This section finds the strain along [001] under uniaxial stress giving Al2InBN4 (P-42m) a transverse strain of 0.3 %, within 0.1 %, using PBEsol calculations in VASP 6.6.1. No runs are provided outside the set -2, -1, +1 and +2 %.

The first run, at −2 %, gives 0.7 %. +1 % is chosen next. The value so far is too high, and a crystal that is stretched in one direction usually shrinks across it. The run with +1 % gives −0.3 %.

A straight line through the last two runs reaches the target at about −0.8 %. The nearest available setting is −1 %, which gives 0.3 %. This value meets the target within the tolerance, and the search is finished after three runs.